Screening crystals of three elements for a target band gap

Problem: find a crystal among 11 crystals of three elements with a band gap of 5.668 eV, within 0.100 eV. Method: calculate the band gap with r2SCANh in the unnamed code, candidate by candidate. The crystal structures were relaxed beforehand with PBEsol.

Below, each candidate is listed with its mean atomic mass, which is known beforehand.

| candidate | mean atomic mass (u) |
|---|---|
| MgZnO2 (R-3m) | 30 |
| GaInN2 (P3m1) | 53 |
| MgZnO2 (C2/c) | 30 |
| MgCo3O4 (P3m1) | 33 |
| HfTiO4 (P2_1/c) | 48 |
| ScNiSb (half-Heusler) | 75 |
| In4Te3S3 (P1) | 94 |
| ScPtSb (half-Heusler) | 121 |
| MgZnO2 (C2/m) | 30 |
| Al3As2P (P3m1) | 44 |
| AlGaO3 (R3c) | 29 |

Among crystals of three elements, a higher mean atomic mass mostly goes with a smaller band gap, according to earlier results. We use this to choose the next candidate.

The search starts with HfTiO4, which gives 3.457 eV. Since the value is too low, we choose AlGaO3, whose mean atomic mass is lower, at 29 u. Its result is 5.629 eV. This crystal meets the target of 5.668 eV within the tolerance, so it is the one we wanted.